## Matching a set longitudinal speed of sound within crystals that contain tin

Using PET-OMat-S in UPET 0.3.1, the longitudinal speed of sound is calculated candidate by candidate until one of the 12 crystals that contain tin comes within 0.10 km/s of 5.03 km/s.

For each candidate, the table gives the mean atomic mass, which is known beforehand.

| candidate | mean atomic mass (u) |
|---|---|
| CoNi2Sn2S2 (C2/m) | 68 |
| Si4Ge7Sn3 (R3m) | 70 |
| Si8GeSn3 (P1) | 54 |
| Ni2Cu3AgSn2 (R3m) | 82 |
| Si4GeSn (Imm2) | 51 |
| ZnNiSn2 (P-3m1) | 90 |
| In2NiSn (P4/mmm) | 102 |
| Cu2AuSn (P4/mmm) | 111 |
| GeSn (zinc blende) | 96 |
| Ru4Ge3Sn (R3) | 93 |
| SnO2 (Pbcn) | 50 |
| Si2Ge3Sn (Imm2) | 65 |

Earlier results for crystals that contain tin show that those with a higher mean atomic mass mostly have a lower longitudinal speed of sound. This guides the choice of candidates.

The search begins with Si8GeSn3, which gives 5.76 km/s.

Since the value is above the target, a candidate with a higher mean atomic mass is chosen: Si4Ge7Sn3, at 70 u. Its result is 4.77 km/s.

A straight line through the last two results puts the target at a mean atomic mass of about 66 u. Of the remaining candidates, Si2Ge3Sn comes nearest (65 u), and it gives 5.06 km/s.

That makes it the crystal sought, and the search stops after three runs.